Here the search runs over 10 crystals with the Heusler structure, seeking a maximum zone-centre phonon frequency without LO shift of 157.11 cm⁻¹ within 7.00 cm⁻¹. We compute one candidate at a time, with PBEsol in VASP 6.6.1.

We already have the volume per atom for each candidate from previous calculations:

| candidate | volume per atom (Å³) |
|---|---|
| NaHg2Bi | 25.33 |
| BePt2Si | 12.71 |
| ZrZnAg2 | 17.20 |
| HfAlNi2 | 13.61 |
| ScGaPt2 | 15.84 |
| LiAg2Ge | 15.63 |
| TiV2W | 14.33 |
| CsK2P | 32.59 |
| MnNi2Ge | 11.68 |
| ScInAu2 | 18.68 |

Earlier results for crystals with the Heusler structure show that those with a larger volume per atom mostly have a lower maximum zone-centre phonon frequency without LO shift. This guides the choice of the next candidate.

1. We calculate MnNi2Ge first and obtain 248.03 cm⁻¹.
2. The value exceeds the target, so we turn to a crystal with a larger volume per atom. For ScInAu2, at 18.68 Å³, the result is 184.31 cm⁻¹.
3. To bring the value down, we pick NaHg2Bi, whose volume per atom of 25.33 Å³ is larger. This yields 133.11 cm⁻¹.

The search ends without a match. On the results so far and the rule guiding the search, the crystal sought should have a volume per atom between 18.68 Å³ and 25.33 Å³, yet none of the untried candidates falls in that range. The closest result was that of NaHg2Bi, at 133.11 cm⁻¹.